## The share of Si replaced by Ge at which TiSi (Pnma) reaches a target lattice parameter a

At which share of Si replaced by Ge does the lattice parameter a of TiSi (Pnma) come to 6.4572 Å, within 0.0030 Å? Calculations with PET-OMAD-S, run in UPET, are used to find out. Results can only be obtained for 0, 6.25, 12.5 and 25 %.

A first run at 6.25 % yields 6.4681 Å.

The result exceeds the target, and a second point is needed to see which way to go. At 12.5 % the value is 6.4777 Å.

The last step went the wrong way, so the next run is at 0 %, on the other side. It gives 6.4580 Å.

That is close enough to the target of 6.4572 Å, and the search stops after three runs.